Our target is a density of states near the Fermi level of 0.98 states/eV per atom, with a tolerance of 0.03 states/eV per atom. The candidates are 9 crystals that contain vanadium. We compute their densities of states near the Fermi level one by one with PBEsol in VASP.

We already know the mean nearest-neighbour distance for every candidate from earlier calculations. They are collected in the following table.

| candidate | mean nearest-neighbour distance (Å) |
|---|---|
| ZrVSe4 (P4/mmm) | 2.71 |
| La2VFeO6 (P4/mmm) | 2.06 |
| VSbO4 (I-4m2) | 2.00 |
| VB (rock salt) | 2.12 |
| Sr2TiVTe6 (P-3m1) | 2.88 |
| VCoSi (P-62m) | 2.33 |
| Zr7V (P-6m2) | 3.01 |
| VSnO4 (Cmmm) | 1.94 |
| V5Al (Cmmm) | 2.50 |

Earlier results for crystals that contain vanadium show a trend. Those with a larger mean nearest-neighbour distance mostly have a higher density of states near the Fermi level. We use this to guide the choice.

A first calculation for VSbO4 yields a density of states near the Fermi level of 0.35 states/eV per atom. That value is too low. A larger mean nearest-neighbour distance should help, so we try ZrVSe4 (2.71 Å). The result is 0.45 states/eV per atom. This is too low. So we choose a crystal with a larger mean nearest-neighbour distance: Zr7V, with 3.01 Å. It gives 0.99 states/eV per atom. The tolerance is met. We have found the crystal after three runs.